Aim: find the pressure at which Mn (Fmmm) has a lattice parameter b of 3.9393 Å, within 0.0050 Å. The runs use PET-OMat-S in UPET. Runs can only be done at 0, 5, 10, 15 and 20 GPa. Nothing in between is available.

First run at 0 GPa: 4.0186 Å. Current result too high. Physically, pressure usually shortens the lattice parameters. That points towards 5 GPa, which returns 3.9499 Å. The last step went the right way but not far enough, so the next run is at 15 GPa, further on. It gives 3.9223 Å. The last two runs, joined by a straight line, point to roughly 8.8 GPa. Running at 10 GPa, the nearest available, gives 3.9362 Å. Inside the tolerance, so no further runs are needed. Four runs in all.